Calculations with MACE-MPA-0+D3(BJ) in MACE 0.3.16 determine at which biaxial strain in the (100) plane the in-plane stress of BeCl2 (Ibam) reaches -0.437 GPa within 0.090 GPa. The accessible settings are limited to -2, -1, +1 and +2 %.

We start at -2 %, which gives -1.045 GPa.

The result is too low. It is known that more stretching needs more tensile stress, which points to -1 %. The run at -1 % gives -0.494 GPa.

This is within tolerance of the target, and the search ends.